## Which of the crystals of space group P4/mmm reaches the wanted Fermi velocity?

Our aim is a crystal with a Fermi velocity of 11.5 ×10⁵ m/s, within 0.4 ×10⁵ m/s, among 14 crystals of space group P4/mmm. We calculate candidates one after the other with PBEsol in GPAW 26.7.0.

The table shows the volume per atom of every candidate, taken from earlier calculations.

```
candidate	volume per atom (Å³)
HfVNi2	13.647
AlSnAsSe	21.987
Li2InSb	19.777
NaSn	25.187
CdPdO2	12.200
V2FeRu	12.427
AgSn	20.913
GaCuSe2	17.877
MgMnO2	10.201
CuPbS2	19.747
PbBi	30.311
Ga3Co	14.609
TaCu2Rh	13.617
Pb2SbF	26.809
```

Earlier results for crystals of space group P4/mmm show that those with a larger volume per atom mostly have a higher Fermi velocity, and this guides the choice.

For HfVNi2, the first candidate, we get 2.5 ×10⁵ m/s. We are below the target and move to a larger volume per atom: Pb2SbF, at 26.809 Å³, yields 5.5 ×10⁵ m/s. To bring the value up, we take PbBi, a crystal with a larger volume per atom of 30.311 Å³. The result is 11.5 ×10⁵ m/s. This crystal is the one the search looks for, so it ends here.